In this part we want to find the share of Si replaced by Ge at which the lattice parameter a of VCoSi (half-Heusler) reaches 5.3616 Å, within 0.0040 Å. To answer this we ran calculations with PBEsol in Quantum ESPRESSO 7.5. Our choice was restricted to the settings we could actually run, which were 0, 25, 50, 75 and 100 %.

The first run, at 75 %, gives 5.4260 Å. Since this is too high and we do not yet know which way the value changes, we also ran 100 %, which gives 5.4478 Å. Following a straight line through the two latest points, the target should be at roughly 1 %. At 0 %, the closest setting available, we get 5.3617 Å. This is close enough to 5.3616 Å, and we are done after three runs.